## The maximum zone-centre phonon frequency without LO shift across crystals of three elements and a match to the target

My goal was to find, among 10 crystals of three elements, one whose maximum zone-centre phonon frequency without LO shift comes to 705.4 cm⁻¹ within 30.0 cm⁻¹. I ran PBEsol calculations in VASP for one candidate at a time. Here is the volume per atom for each candidate, taken from earlier calculations:

```
candidate  structure  volume per atom (Å³)
K2ClF         P4/mmm                25.688
SrPH             R3m                20.020
TiPtSi          Pnma                14.541
HfGeO4      P2_12_12                10.630
Tl2SnBr6       Fm-3m                30.828
CsAuSe          Cmcm                35.354
Al3As2P         Imm2                22.063
RbK3Se2       P6/mmm                39.840
LiTaO3        P4/mbm                11.314
MgCdS2         I-42d                23.599
```

For crystals of three elements, previous results suggest that a larger volume per atom tends to mean a lower maximum zone-centre phonon frequency without LO shift, and I picked candidates accordingly.

The first crystal I calculated was SrPH, which gave 2095.2 cm⁻¹. That was too high. I tried RbK3Se2 next, with a volume per atom of 39.840 Å³, which is larger, and found 167.2 cm⁻¹. From a linear estimate based on the last two results, the target should be near a volume per atom of 34.307 Å³. The closest remaining candidate is CsAuSe, at 35.354 Å³, which gave 233.9 cm⁻¹. That was too low. I tried MgCdS2 next, with a volume per atom of 23.599 Å³, which is smaller, and found 349.4 cm⁻¹. As the last result was too low, the search moved to a smaller volume per atom and took Al3As2P (22.063 Å³), giving 417.1 cm⁻¹. After five runs, I have to stop the search without a match. Going by the results so far and the rule I used to pick candidates, the crystal we want should have a volume per atom between 20.020 Å³ and 22.063 Å³, but none of the candidates I haven't tried yet falls in that range. The closest I got was Al3As2P's, at 417.1 cm⁻¹.